The biaxial strain in the (0001) plane at which LiAlO2 (R-3m) reaches a target minimum optical phonon frequency

At which biaxial strain in the (0001) plane does the minimum optical phonon frequency of LiAlO2 (R-3m) come to 207.59 cm⁻¹? We accept results within 1.00 cm⁻¹. The calculations use SevenNet-0 in SevenNet. The runs are limited to -1, 0, +1 and +2 %.

At 0 %, the first run gives 226.91 cm⁻¹. The result is too high. One run is not enough to show the direction. So we also run at +2 %, which gives 207.20 cm⁻¹.

This is within the tolerance of the target, so the search ends. If we interpolate between the runs, the value would be exactly 207.59 cm⁻¹ at about +1.96 %.